Calculations with the unnamed plane-wave code, using PBEsol, are employed to determine the pressure at which the lattice parameter c of TiB2 (P6/mmm) equals 3.170 Å to within 0.001 Å. Calculations are, however, available only at 0, 1.5, 3 and 4.5 GPa, so the answer must be drawn from these settings alone.

The first run, at 0 GPa, gives 3.185 Å.

It is known that pressure usually shortens the lattice parameters. As the result obtained so far is too high, the search moves accordingly to 3 GPa, where the value is 3.170 Å. The target of 3.170 Å is reached at 3 GPa, with a value of 3.170 Å, after two runs.